Goal: a formation energy of -0.536 eV/atom, with a tolerance of 0.100 eV/atom. Candidates: 8 crystals that contain hafnium. Method: LDA in GPAW, one crystal per run.

Known in advance, the mean atomic mass of each candidate is listed below:

```
candidate  structure  mean atomic mass (u)
HfCrN2         P-6m2                    65
HfGeSn2O8        P-1                    51
Hf3Ag3Sn2       P4mm                   137
SrCaHf2O6     P4/mmm                    58
Hf4BC3         Pm-3m                    95
HfTaCN           R3m                    96
BaCaHf2O6     P4/mmm                    63
Hf3Ge3N8          C2                    62
```

For crystals that contain hafnium, a higher mean atomic mass has mostly come with a higher formation energy in earlier results, and the choice uses this.

1. A first run on SrCaHf2O6 returns a formation energy of -3.607 eV/atom.
2. Below target, so Hf3Ag3Sn2 is chosen for its higher mean atomic mass of 137 u. It yields -0.221 eV/atom.
3. The last result is above the target, so the search moves to a lower mean atomic mass. HfTaCN, with 96 u, gives -1.358 eV/atom.

The search ends without a match. Judging by the results so far and the rule behind the search, the wanted crystal should have a mean atomic mass between 96 u and 137 u. None of the untried candidates falls in that range. The closest result was that of Hf3Ag3Sn2, at -0.221 eV/atom.